We want to know the biaxial strain in the (0001) plane for which the band gap of Al4Se3S (P3m1) comes to 0.902 eV within 0.009 eV. Calculations with PBEsol+D3(BJ), carried out in SIESTA, will tell us. For this task, the runs have been set up at -0.8, 0, +0.8 and +1.6 % and at no other settings.

As a starting point we take 0 %, and the result is 1.020 eV. This is too high, and from a single run we cannot tell which way to go, so we make a second run at +0.8 %. It gives 0.963 eV. A linear estimate from the last two runs puts the target at roughly +1.66 %. The nearest setting available is +1.6 %, which gives 0.906 eV. The result is within the accepted tolerance, so we can stop.